Determination of the pressure that gives Co7Ir3 (P3m1) a specified volume per atom

Calculations with PET-OMat-S in UPET 0.3.1 are used to find the pressure at which the volume per atom of Co7Ir3 (P3m1) comes to 11.98 Å³, to within 0.03 Å³. Calculations are available only at 0, 2.5, 5 and 10 GPa.

A first calculation at 0 GPa yields 12.25 Å³. Pressure lowers the volume per atom, as is known. As the value so far is too high, the search continues with 2.5 GPa, which produces 12.11 Å³. A linear estimate from the last two runs places the target at about 4.8 GPa. The run is made at 5 GPa, the nearest available setting, and gives 11.97 Å³. With 11.97 Å³ at 5 GPa, the target is met. In total, three runs were needed.